We are looking among 12 crystals that contain nitrogen for one with a band gap of 2.126 eV, give or take 0.080 eV. Candidates are calculated one by one with LDA in GPAW 26.7.0. The geometries were taken as relaxed with PBE, a different method from the one used for these results.

We already have the mean atomic mass for all candidates, as shown in the table.

```
candidate      structure  mean atomic mass (u)
Ga6SbAs3N2            Cm                    66
AlIn3N4             Pmm2                    53
Ga3Sb3As2N4           Cm                    65
HfAlN2F            P-6m2                    50
InAlN2               R3m                    42
MoN            NiAs type                    55
TaNbN2                Cm                    75
B2PN                 R3m                    17
SrLi2PbN2           Fmmm                    56
GaIn2BN4              Cm                    46
GaInN2                Cm                    53
AlN          zinc blende                    20
```

Among crystals that contain nitrogen, those with a higher mean atomic mass mostly have a smaller band gap, judging by earlier results. That shapes which candidate we try.

The first candidate is GaIn2BN4, and its band gap comes out at 0.390 eV.

Too low. Next is AlN, whose mean atomic mass is lower at 20 u, and it gives 3.188 eV.

That is too high, so we move to a crystal with a higher mean atomic mass: InAlN2, at 42 u. It gives 0.751 eV.

No hit this time. With a target of 2.126 eV and the rule we searched by, the mean atomic mass we need lies between 20 u and 42 u, and none of the untried candidates falls inside it. This is after three runs. The closest value on record is AlN's, 3.188 eV.